# On the dependence of the Poisson's ratio of AlN (wurtzite) on biaxial strain in the (0001) plane

The aim is to find, by calculation with PBEsol in Quantum ESPRESSO, the biaxial strain in the (0001) plane for which the Poisson's ratio of AlN (wurtzite) equals 0.2328 within 0.0030. Calculations are available at 0, +1.5, +3 and +4.5 % and at no other settings.

We begin at 0 %, where the calculation yields 0.2532.

Too high a value from the first run, made at the end of the available range, leaves only one direction open. The next run therefore uses +1.5 % and gives 0.2383.

That step was in the right direction, though too short. Going on to +3 % gives 0.2248.

No available setting meets the target of 0.2328 within the tolerance. It lies between the results for +1.5 % and +3 %, which are neighbours, and the nearer one is +1.5 %, giving 0.2383. Joining the two results by a straight line gives about +2.1 %.